I went looking among 11 crystals that contain niobium for one with a formation energy of -1.485 eV/atom (tolerance 0.040 eV/atom), running VASP with PBE+D3(BJ) on one candidate after another.

From earlier calculations, the mean nearest-neighbour distance of each candidate is already known:

<table>
<tr><th>candidate</th><th>structure</th><th>mean nearest-neighbour distance (Å)</th></tr>
<tr><td>NbWMo2S8</td><td>P-6m2</td><td>2.42</td></tr>
<tr><td>NbS2Cl2</td><td>C2/m</td><td>2.32</td></tr>
<tr><td>ScNbAs2Cl2</td><td>P-6m2</td><td>2.66</td></tr>
<tr><td>NbAgSe2O7</td><td>Cmcm</td><td>1.84</td></tr>
<tr><td>NbMo2Se3S3</td><td>P3m1</td><td>2.46</td></tr>
<tr><td>ScNbTe2Se2</td><td>Pmn2_1</td><td>2.68</td></tr>
<tr><td>NbWSeS3</td><td>Pm</td><td>2.44</td></tr>
<tr><td>Nb3WS8</td><td>Imm2</td><td>2.44</td></tr>
<tr><td>NbSn3SeS7</td><td>P3m1</td><td>2.59</td></tr>
<tr><td>NbVSn2Te8</td><td>P2/m</td><td>2.85</td></tr>
<tr><td>NbSeO</td><td>P6_3mc</td><td>2.26</td></tr>
</table>

For crystals that contain niobium, previous results suggest that a larger mean nearest-neighbour distance tends to mean a higher formation energy, and I picked candidates accordingly. The first crystal I calculated was ScNbTe2Se2, which gave -0.848 eV/atom. Too high. Next I took NbSeO, whose mean nearest-neighbour distance is smaller (2.26 Å), and got -1.473 eV/atom. So this is the crystal I was looking for, and I stopped after two runs.